Pressure and the change in volume per atom of NbGe2B (R3m)

The pressure is sought at which the change in volume per atom of NbGe2B (R3m) comes to -11.46 %, within 0.40 %. The change in volume per atom is calculated with PBEsol in VASP. Only the settings 5, 10, 15 and 20 GPa are available for calculation.

First run, at 10 GPa: -6.66 %. Since the value is too high and one run cannot show the direction, the next run is at 5 GPa. It gives -3.65 %. Estimate (straight line, last two runs): 18.0 GPa. Available setting closest to it: 20 GPa, with -11.45 %. That meets the target: 20 GPa, with -11.45 %, after three runs.